Search for the strain along [0001] under uniaxial stress at which AlNiCu2 (R-3m) reaches a target volume per atom

For AlNiCu2 (R-3m), the strain along [0001] under uniaxial stress is varied until the volume per atom comes within 0.007 Å³ of 12.614 Å³, with each setting calculated in MACE at the MACE-MPA-0 level. Only the settings 0, +0.75, +1.5 and +2.25 % are available for runs.

The first run is made at 0 % and gives 12.470 Å³.

Because stretching a crystal usually gives it more volume and the current value is too low, +1.5 % is chosen for the next run. It yields 12.566 Å³.

The last two runs are joined by a straight line, which meets the target at roughly +2.25 %. A run at +2.25 %, the nearest available setting, yields 12.618 Å³.

The target is thereby met within the tolerance, so no further runs are made.